**An entropy at 298 K target and a screen of crystals that contain arsenic**

Here the task is to pick, out of 14 crystals that contain arsenic, one whose entropy at 298 K is 38 J/(K·mol of atoms), within 1 J/(K·mol of atoms). Each candidate is run separately with PBEsol in VASP.

Here is the mean nearest-neighbour distance for each candidate, taken from earlier calculations:

<table>
<tr><th>candidate</th><th>structure</th><th>mean nearest-neighbour distance (Å)</th></tr>
<tr><td>AlGa2InAs4</td><td>I-42m</td><td>2.4776</td></tr>
<tr><td>K4CdAsP</td><td>R3m</td><td>2.9284</td></tr>
<tr><td>B4AsN3</td><td>P-43m</td><td>1.6874</td></tr>
<tr><td>GaInAs2</td><td>P-4m2</td><td>2.5138</td></tr>
<tr><td>BiAsO4</td><td>I4_1/a</td><td>1.8386</td></tr>
<tr><td>CdSiAsP</td><td>I2_12_12_1</td><td>2.3624</td></tr>
<tr><td>In4SbAs3</td><td>P3m1</td><td>2.6610</td></tr>
<tr><td>Ga2AsP</td><td>P-4m2</td><td>2.3876</td></tr>
<tr><td>GaInAs2</td><td>R3m</td><td>2.4998</td></tr>
<tr><td>GaInAs2</td><td>R-3m</td><td>2.7026</td></tr>
<tr><td>Ga4SbAs2P</td><td>R3m</td><td>2.4373</td></tr>
<tr><td>La4As3P</td><td>Pm-3m</td><td>3.0387</td></tr>
<tr><td>Nb2As3P</td><td>Cm</td><td>2.5343</td></tr>
<tr><td>Ga3AsN2</td><td>I-4m2</td><td>2.0666</td></tr>
</table>

To pick the next candidate, it helps that earlier results for crystals that contain arsenic show the entropy at 298 K mostly rising with the mean nearest-neighbour distance: a larger mean nearest-neighbour distance tends to mean a higher entropy at 298 K.

The first candidate is GaInAs2 (R3m), and its entropy at 298 K comes out as 36 J/(K·mol of atoms). With the last result too low, Nb2As3P follows (mean nearest-neighbour distance 2.5343 Å, which is larger), and it gives 27 J/(K·mol of atoms). Here Nb2As3P breaks the rule of thumb, moving away from the target, so more than mean nearest-neighbour distance matters. With the last result too low, La4As3P follows (mean nearest-neighbour distance 3.0387 Å, which is larger), and it gives 37 J/(K·mol of atoms). Close enough: this is the crystal that was wanted.